Which of the crystals of the Cu3Au type has the wanted volume per atom

Which of 13 crystals of the Cu3Au type has a volume per atom of 11.93 Å³, within 0.80 Å³? The volume per atom is calculated with r2SCAN+SOC in the unnamed code, one candidate at a time. For all candidates, the mean atomic mass is known in advance:

| candidate | mean atomic mass (u) |
|---|---|
| LaIn3 | 120.84 |
| La3Pb | 155.98 |
| Ag3Pd | 107.51 |
| AlCu3 | 54.41 |
| La3In | 132.89 |
| TaRh3 | 122.42 |
| CaSn3 | 99.05 |
| TiPd3 | 91.78 |
| Ag3Pt | 129.67 |
| TaRu3 | 121.04 |
| TaIr3 | 189.40 |
| Cu3Au | 96.90 |
| NbRh3 | 100.41 |

The choice is guided by earlier results for crystals of the Cu3Au type, in which a higher mean atomic mass mostly comes with a larger volume per atom. For the first candidate, Cu3Au, the calculation gives 12.96 Å³. The result is above the target. We therefore turn to a crystal with a lower mean atomic mass, namely TiPd3 (91.78 u), and obtain 14.75 Å³. Contrary to expectation, the result for TiPd3 lies further from the target. The mean atomic mass is only a rough guide, and we continue. Since the value is too high, we choose AlCu3, whose mean atomic mass is lower, at 54.41 u. Its result is 12.08 Å³. Its value matches the target of 11.93 Å³ within the tolerance, and the search stops after three runs.